In this example, the question is which of 8 crystals that contain sodium has a band gap of 3.27 eV, within 0.10 eV. We calculate the band gap for one candidate at a time, using LDA in Quantum ESPRESSO. The structures used here were relaxed beforehand with a different method, r2SCAN. To guide the choice, the table below gives the known mean atomic mass for every candidate.

| candidate | mean atomic mass (u) |
|---|---|
| Na3CaYS4 (P-43m) | 36.24 |
| NaCl (rock salt) | 29.22 |
| NaNO3 (R-3c) | 17.00 |
| NaSbO2 (C2/c) | 44.19 |
| Na3Sb (P6_3/mmc) | 47.68 |
| NaMoO3F (P2_1/m) | 30.99 |
| NaAgCl2 (P4/mmm) | 50.44 |
| NaSr2SiBr (P4mm) | 61.24 |

Since earlier results for crystals that contain sodium show that a higher mean atomic mass mostly comes with a smaller band gap, the mean atomic mass gives us a hint about where to look. The first candidate is NaAgCl2, and its band gap comes out as 1.03 eV. That falls short, so the next candidate is NaMoO3F, with a lower mean atomic mass of 30.99 u. Its result is 3.24 eV. This crystal matches the target, which ends the search after two runs.